Selection from crystals that contain oxygen by elastic constant C13

Among 11 crystals that contain oxygen, one with an elastic constant C13 of 106.90 GPa to within 4.00 GPa was sought. Candidates were calculated one at a time with SevenNet-l3i5+D3(BJ) in SevenNet.

Each candidate's volume per atom has been obtained in earlier calculations. The values are summarised in the following table.

```
candidate      structure  volume per atom (Å³)
CO2             P4_2/mnm                14.340
ScInO3               R3c                12.369
LaScFeBiO6            R3                12.890
Ba2Zr2Ti3O12         R-3                12.837
BNO4                 I-4                 7.821
ZnAlTlO4             R3m                12.025
K4TaSbO6              P3                17.073
HfZn2GeO6             R3                10.671
Mg4Ti2SiGeO12         R3                 9.836
Cd2GeSnO6             R3                11.629
LaYNb2O8             I-4                13.371
```

For crystals that contain oxygen, earlier results indicate that the elastic constant C13 is mostly lower where the volume per atom is larger. This relation was used to choose candidates.

Calculation starts with LaYNb2O8, which gives 74.49 GPa. Below target. Next is Cd2GeSnO6, chosen for its smaller volume per atom (11.629 Å³), with the result 107.84 GPa. This matches 106.90 GPa within the tolerance, and the search ends with this crystal.